The goal is to find, among 9 crystals that contain oxygen, one with a mean nearest-neighbour distance of 1.994 Å to within 0.010 Å. We compute the mean nearest-neighbour distance candidate by candidate, using PW91 in Quantum ESPRESSO. Each candidate comes with a known mean atomic mass:

```
candidate	mean atomic mass (u)
ZrO2 (P4_2/nmc)	41.07
PbTiO3 (P4mm)	60.61
CaLi2GeO4 (I-42m)	23.82
Y2O3 (P-3m1)	45.16
LuNbO4 (P-4m2)	55.31
TiO2 (P4_2/mnm)	26.62
Li2NbBiO6 (R-3)	41.18
RbBiO3 (cubic perovskite)	68.49
In2O3 (R-3c)	55.53
```

Because earlier results for crystals that contain oxygen show a higher mean atomic mass mostly paired with a larger mean nearest-neighbour distance, the mean atomic mass guides which candidate to try.

1. First up is In2O3, at 2.148 Å.
2. The value is too high. A crystal with a lower mean atomic mass is taken next, Li2NbBiO6 (41.18 u), and gives 1.984 Å.

Here we have it: this crystal is the one we wanted.